This search looks for a density of 6.462 g/cm³, within 0.300 g/cm³, among 8 crystals of space group P6_3/mmc. Each candidate is calculated in turn with MACE-MPA-0 in MACE.

The table below lists the known mean atomic mass of each candidate.

| candidate | mean atomic mass (u) |
|---|---|
| TaMn2 | 96.9 |
| Ba3CaTa2O9 | 63.9 |
| BaLiPdH3 | 42.3 |
| RuSi | 64.6 |
| Sr4Au3PtAs4 | 119.7 |
| Na2Te | 57.9 |
| CoPtSi | 94.0 |
| LuYO3 | 62.4 |

Earlier results for crystals of space group P6_3/mmc show that a higher mean atomic mass mostly goes with a higher density. This trend guides the choice of candidates. The search begins with Na2Te. Its density is 3.420 g/cm³. The value lies below the target, so we move to a higher mean atomic mass. CoPtSi has 94.0 u and gives 12.303 g/cm³. We draw a straight line through the last two results. It places the target near a mean atomic mass of 70.3 u. The nearest remaining candidate, RuSi at 64.6 u, gives 6.302 g/cm³. This lies within the tolerance, so this crystal is the one looked for.